Calculations with r2SCAN in the unnamed plane-wave code show at which share of Al replaced by Ga the band gap of AlCdSbTe (R3m) comes to 0.60 eV, within 0.06 eV. We can compute results at 0, 33.3, 66.7 and 100 %, and at no other setting.

We start at 0 %. The result is 1.44 eV. The search started from an extreme setting. That run gave a value that was too high. All remaining settings therefore lie on one side. The next choice was 33.3 %, which gave 1.04 eV.

Drawing a straight line through the last two results gives about 70 %. The run at 66.7 %, the nearest setting, yields 0.64 eV. This matches the target within the tolerance, so the search ends after three runs.